Among 13 crystals that contain aluminium, I looked for one with an effective electron mass of 0.43 mₑ to within 0.02 mₑ, running LDA in CP2K 2026.2 on one candidate after the other. The table lists the band gap for each candidate, as obtained in earlier calculations.

```
candidate         structure  band gap (eV)
Al2GaB3N6              Amm2            1.8
Al2Ag2Se3S               C2            1.3
Mg2ZnAl2Si3N8            Pm            2.4
ScAlN2                P-6m2            1.6
AlGa2As2P              P3m1            1.0
ScAl2GaN4              P3m1            2.9
Al3P2N                I-4m2            0.9
AlBN2                Pmc2_1            4.1
Zn3Al3Sb2AsSe3           Cm            0.5
ScAlGaInN4               Cm            1.8
GaAlSb2              Pmn2_1            0.5
LaAl2BiO6               R32            2.5
AlAs            zinc blende            1.5
```

For crystals that contain aluminium, earlier results link a larger band gap to a larger effective electron mass in most cases. This is used to pick the next candidate. First up is Zn3Al3Sb2AsSe3. Its effective electron mass comes out at 0.10 mₑ. The result is below the target, so I moved to a crystal with a larger band gap, namely Al2GaB3N6 at 1.8 eV. It gives 0.67 mₑ. Linearly, the last two results point to a band gap near 1.3 eV. The next candidate is Al2Ag2Se3S, whose band gap of 1.3 eV is nearest, and it gives 0.15 mₑ. The straight line through the two most recent results crosses the target at a band gap of about 1.6 eV. ScAlN2, at 1.6 eV, is the closest candidate left and gives 0.51 mₑ. A linear estimate from the last two points places the target near a band gap of 1.5 eV. The nearest candidate left is AlAs (1.5 eV), which gives 0.41 mₑ. With this result inside the tolerance, the search is complete after five runs.